# Finding the biaxial strain in the (0001) plane that gives Hf8C5 (R-3m) a chosen volume per atom

Using PBEsol in GPAW, we look for the biaxial strain in the (0001) plane that brings the volume per atom of Hf8C5 (R-3m) to 15.43 Å³, within 0.04 Å³. We treat the settings as a discrete list: -2, -1, 0, +1 and +2 %. A run at any value outside this list is not possible.

At 0 %, our first run yields 14.99 Å³. The last value is too low, and stretching a crystal usually gives it more volume. So we step to +2 %, where the calculation returns 15.42 Å³. With this value inside the tolerance, the search is complete after two runs.